### Finding the share of S replaced by Se that gives ZrS2 (single layer) the band gap we want

So, for ZrS2 (single layer): which share of S replaced by Se brings its band gap to 1.21 eV, to within 0.03 eV? We'll work it out with PBE, using VASP. The runs are limited to 0, 25, 50, 75 and 100 %, with nothing in between.

We start at 75 % and get 0.54 eV. That's too low, and from one run we can't tell which way to go, so we try 25 %. It gives 0.83 eV. That moved us toward the target but not all the way, so we push on to 0 %. It gives 1.19 eV. That lands inside the tolerance around the target of 1.21 eV, so we stop.